The aim is the biaxial strain in the (001) plane at which Sr2Cu2SiGe (Pmm2) has a density of 4.737 g/cm³, to within 0.010 g/cm³. Calculations use PET-MAD-S 1.6 in UPET. Only the settings -2, -1, 0, +1 and +2 % are available for calculation, and no values in between can be run.

First, 0 %: the run gives 4.845 g/cm³. It is known that stretching a crystal usually lowers its density. Because the current value is too high, the next run used +2 % and obtained 4.736 g/cm³. Since the result is within the tolerance, the search ends.